Screening of crystals that contain tantalum for a specified formation energy

Using PBE in the unnamed plane-wave code, we calculated the formation energy for one candidate at a time in order to find which of 14 crystals that contain tantalum reaches -1.9144 eV/atom within 0.0900 eV/atom. For reference, the previously calculated mean nearest-neighbour distance of each candidate is given in the table.

```
candidate           structure  mean nearest-neighbour distance (Å)
TiTaNi2Si4               P2/m                                 2.44
TaAgO3       cubic perovskite                                 2.16
Ta2N                    P-31m                                 2.16
ScTaFeCo                 P4mm                                 2.64
Ta3Mo                   Fm-3m                                 2.83
TaAlCu2                  P4mm                                 2.59
Ta3MoSi4Ge4              I4mm                                 2.71
TiTa2NbSi8               C222                                 2.55
TaAlWC                    R3m                                 2.32
Ta4Sb3AsO16                P2                                 1.94
LiTaO3                   Cmcm                                 1.91
Mg2TaAlO6               Fm-3m                                 2.04
LaTaP2Cl2                R-3m                                 2.61
Y2TaNO8                    Cm                                 1.83
```

For crystals that contain tantalum, previous calculations indicate that those with a larger mean nearest-neighbour distance mostly also have a higher formation energy, and the next candidate was chosen on this basis.

ScTaFeCo was calculated first, with a formation energy of -0.2533 eV/atom.

Since the value was too high, Mg2TaAlO6 was calculated next, its mean nearest-neighbour distance of 2.04 Å being smaller. The result was -2.4465 eV/atom.

With the result below the target, the search moved to TaAgO3, whose mean nearest-neighbour distance is larger at 2.16 Å, and obtained -1.9635 eV/atom.

As the value lies within the tolerance, this is the crystal sought, found after three runs.